The question is what strain along [001] under uniaxial stress brings the mean nearest-neighbour distance of SnP (rock salt) to 2.7440 Å, give or take 0.0009 Å. It is settled by PBEsol calculations in VASP. Calculations are limited to 0, +1.5, +3 and +4.5 %.

At +4.5 %, the first calculation gives 2.7389 Å.

+1.5 % comes next and gives 2.7497 Å. The opening run, made at the end of the range, came out too low, which left only one direction to search.

On a linear estimate the target lies at about +3.1 %. The nearest setting that can be used is +3 %. It gives 2.7443 Å.

The result is within the tolerance. The search is complete after three runs.

Table of runs, in order of calculation.

| strain (%) | mean nearest-neighbour distance (Å) |
|---|---|
| 4.5 | 2.7389 |
| 1.5 | 2.7497 |
| 3 | 2.7443 |